At which strain along [110] under uniaxial stress does the mean nearest-neighbour distance of ZnTe (zinc blende) reach 2.6485 Å, within 0.0003 Å? This is determined by calculations with r2SCAN in VASP 6.6.1. No settings other than -2.4, -1.2, 0, +1.2 and +2.4 % were considered in the calculations.

At -1.2 %, the first run yields 2.6382 Å. The next run used +1.2 %, which gave 2.6478 Å. This setting was chosen on the side indicated by physics, since stretching a crystal usually moves its atoms apart and the preceding value was too low. The direction of the last step was correct, but the step was too small. A run at +2.4 %, further in the same direction, gives 2.6485 Å. The deviation from the target is within the tolerance. The search was therefore closed.